Using UPET with PET-OMat-S, we look for the share of As replaced by P at which the maximum zone-centre vibration frequency of GaInAs2 (P-4m2) comes to 335.60 cm⁻¹, to within 6.00 cm⁻¹. Sampling is restricted to 0, 25, 50, 75 and 100 %, with nothing in between.

At 50 %, the first run gives 319.72 cm⁻¹. Since the value is too low and a single run cannot tell the direction, 25 % is tried next, giving 306.16 cm⁻¹. From the last two results, a straight line suggests roughly 79 %. The nearest choice is 75 %, which gives 333.88 cm⁻¹. This falls within the tolerance, so the search for 335.60 cm⁻¹ ends with three runs.